Using SevenNet 0.13.0 with SevenNet-0, I determine at which pressure the volume per atom of Li2NbBiO6 (P4/m) is 12.6 Å³, to within 0.1 Å³. I can run the calculations only at the following settings: 0, 4, 8 and 16 GPa.

I start at 4 GPa. The result is 12.2 Å³. So far the value is too low. It is known that pressure lowers the volume per atom. I therefore choose 0 GPa as the next setting and obtain 12.6 Å³. The result lies within the tolerance. I end the search after two runs.